# The search for a given formation energy among crystals that contain sulfur

Among 10 crystals that contain sulfur, one with a formation energy of -1.006 eV/atom within 0.020 eV/atom is sought. Candidates are calculated one after the other with PET-OMAD-S using UPET 0.3.1.

Each candidate is listed below together with its mean atomic mass, which is already known.

```
candidate          mean atomic mass (u)
Cd3PbS4 (Pm-3m)                      84
Cd4TeSe2S (P-42m)                    96
Sn4TeSeS2 (Pm)                       93
BeHgS2 (P-4m2)                       68
ZnSn2S3 (P-3m1)                      66
MgZn2S3 (I-4m2)                      42
Pt4Te3S (I-42m)                     149
Hg5Se2S3 (Cm)                       126
PtSn3S8 (R-3m)                       67
Cd2SnS3 (I4/mmm)                     73
```

For crystals that contain sulfur, previous results suggest that the mean atomic mass and the formation energy tend to rise together: those with a higher mean atomic mass mostly have a higher formation energy. This serves as a guide in the present search.

The search begins with Hg5Se2S3, for which the calculation gives -0.190 eV/atom. This value is too high, so a crystal with a lower mean atomic mass is considered next: MgZn2S3, whose mean atomic mass is 42 u. It gives -1.016 eV/atom. As this value is within the tolerance of the target, the search is concluded, and this crystal is the one sought.